The question here is which of 8 films that contain platinum has an ionisation energy of 6.354 eV, within 0.070 eV. The ionisation energy is calculated with PBE in CP2K, one candidate at a time. The table below lists the mean nearest-neighbour distance of each candidate, taken from earlier calculations.

```
candidate         crystal structure                    film  mean nearest-neighbour distance (Å)
Cs2PtBr4Cl2(110)                  –  8 Å, Cl at the surface                                2.720
Cs2PtI2Br4(110)                   –   8 Å, I at the surface                                2.848
PtSnS(001)                    P2_13                  12.2 Å                                2.477
K2PtBr6(111)                  Fm-3m                   6.1 Å                                2.711
PtTe2(10-10)              CdI2 type                   3.5 Å                                2.686
Cs2PtBr6(110)                     –  8 Å, Br at the surface                                2.792
PtTeSe(11-20)                  P3m1                   3.9 Å                                2.543
Cs2PtBr4F2(110)                   –   8 Å, F at the surface                                2.530
```

The choice is guided by a trend seen in earlier results for films that contain platinum: a larger mean nearest-neighbour distance mostly comes with a higher ionisation energy.

We begin with PtSnS(001), which gives 4.605 eV. Since the result is too low, we move to Cs2PtBr6(110), whose mean nearest-neighbour distance of 2.792 Å is larger. Its result is 6.344 eV. This crystal is the one we were looking for, found after two runs.